The task is to find which of 14 crystals that contain nitrogen has a Debye temperature of 823 K, to within 10 K. The Debye temperature is calculated for one candidate at a time with PET-MAD-S 1.6 in UPET.

Each candidate's mean atomic mass is known in advance, as shown here.

| candidate | structure | mean atomic mass (u) |
|---|---|---|
| Ba2Sn2N3F3 | Cm | 61.11 |
| Hf2Mo2CN3 | R-3m | 75.36 |
| Nb2MoN3 | Cmcm | 53.96 |
| ScGa5N6 | Cm | 39.80 |
| Sc5InN6 | P2/m | 35.30 |
| NbMoN2 | Pnnm | 54.22 |
| MgGeN2 | R-3m | 31.24 |
| Mg2AsN3 | Cmc2_1 | 27.59 |
| ZrHfCN | P4/mmm | 73.93 |
| Ta2MoN3 | P-6m2 | 83.31 |
| AlGa3P2N2 | P3m1 | 40.76 |
| Nb2Mo2CN3 | P3m1 | 53.97 |
| ZrHf3Nb2N6 | P3m1 | 74.71 |
| Ti2VCN2 | I4/mmm | 31.12 |

Earlier results for crystals that contain nitrogen show that those with a higher mean atomic mass mostly have a lower Debye temperature. This guides the choice of candidates.

1. Starting with Nb2MoN3, the Debye temperature comes out at 656 K.
2. This is below the target, so a crystal with a lower mean atomic mass was chosen next: MgGeN2, whose mean atomic mass is 31.24 u. It gives 825 K.

This is the crystal sought, and the search ends after two runs.